Calculations with PBEsol in VASP are used to find the share of Hf replaced by Sc at which HfB2 (P6/mmm) has a density of 7.5 g/cm³. A deviation of up to 0.4 g/cm³ is accepted. The available settings are 0, 25, 50, 75 and 100 %, and no others can be run.

The first setting is 0 %, and it gives 11.4 g/cm³. The first run used a setting at one end of the range, and its result was too high. Only settings on one side of it remain. The next run uses 50 % and gives 7.6 g/cm³. This is within the tolerance, and the search ends after two runs.